This page records a search for the thickness of a film with (101) faces that brings the band gap of SrAlGaSe4 (P4/nbm) to 2.390 eV (tolerance 0.020 eV), using PBEsol+D3 in SIESTA 5.4.2. The crystal structures were relaxed with HSE06 before these calculations. The only settings available for runs are 4.8, 7.2, 9.6 and 12 Å.

I started at 12 Å, which gives 1.956 eV. Since the starting setting was already an extreme one and the result was too low, I could only move in one direction. The next run, with 9.6 Å, gives 2.032 eV. Not far enough yet, so the next run is further along at 4.8 Å, which gives 2.388 eV. This meets the target of 2.390 eV within the tolerance, and I stopped after three runs.